Consider ZrTaSi4 (F222). Calculations with PBEsol in VASP 6.6.1 are used to find the strain along [001] under uniaxial stress at which its volume per atom equals 15.401 Å³, to within 0.020 Å³. Runs are available only at 0, +1, +2 and +3 %, and no intermediate settings may be used.

The first run, at 0 %, gives 15.161 Å³. So far the value is too low. Since stretching a crystal usually gives it more volume, the next setting should lie on the side that corrects this, and we therefore try +1 %, which gives 15.250 Å³. The straight line through the two latest runs meets the target at about +2.7 %. Taking the nearest available setting, +3 %, we find 15.436 Å³. Since the target falls between the values at +1 % and +3 %, we try +2 %, a setting in between, and obtain 15.342 Å³. No available setting meets the tolerance. The target of 15.401 Å³ lies between the results for the neighbouring settings +2 % and +3 %, but both miss it by too much. Of the two, +3 % comes closest, giving 15.436 Å³, and a straight-line interpolation between them places the target at about +2.6 %.